The task: find the strain along [001] under uniaxial stress that gives Ti3MoN2 (Imm2) a volume per atom of 12.42 Å³, within 0.02 Å³. We calculate with PBEsol in VASP. We restrict the search to the settings we can compute, which are -1.5, 0, +1.5 and +3 %.

We start at 0 %. The result is 12.19 Å³.

Here stretching a crystal usually gives it more volume. Our result is too low, so +1.5 % is the sensible next step. It yields 12.30 Å³.

The last two runs give a linear estimate of about +3.1 %. We choose +3 %, the closest setting, and find 12.42 Å³.

The result is within the tolerance, so no further run is needed.